I search 10 crystals that contain lead for a band gap of 1.90 eV ± 0.10 eV, calculating one candidate after another with r2SCAN in the unnamed plane-wave code. Known mean nearest-neighbour distances from earlier calculations, one per candidate:

| candidate | structure | mean nearest-neighbour distance (Å) |
|---|---|---|
| HfSnPb2O6 | P4/mmm | 2.21 |
| PbTe | zinc blende | 3.15 |
| TaAlPb2O6 | Fm-3m | 2.11 |
| HfTi2Pb3O9 | P4/mmm | 2.13 |
| CdPb3S4 | Pm-3m | 2.93 |
| In3Ru2Pb | Fmmm | 2.76 |
| Si4GePbN8 | Pm | 1.77 |
| SnPbTeSe | P4/mmm | 3.14 |
| SnPb3S4 | Pm-3m | 2.97 |
| MgPb2Br6 | P-31m | 2.79 |

Within crystals that contain lead, earlier results link a larger mean nearest-neighbour distance to a smaller band gap in most cases. I let this steer the search.

Starting with In3Ru2Pb, I obtain 0.00 eV. That is too low, so I turn to a crystal with a smaller mean nearest-neighbour distance: HfTi2Pb3O9, at 2.13 Å. It gives 1.95 eV. This is the crystal I was looking for, so the search ends here.